For Mg2ZnCdO4 (P4/mmm), the strain along [110] under uniaxial stress is varied until the transverse strain reaches 0.300 % within 0.050 %, with each run calculated by PET-OMat-S in UPET. The choice is limited to -2, -1, +1 and +2 %, because runs were possible only at these settings.

We start at +2 %, which gives -0.520 %. Up to this point the value was too low. It is known that a crystal that is stretched in one direction usually shrinks across it, so the search moved to +1 % and obtained -0.266 %. The last two runs give a linear estimate of about -1.2 %. The nearest setting to this is -1 %, where the result is 0.271 %. This is within the tolerance, so the search ended after three runs.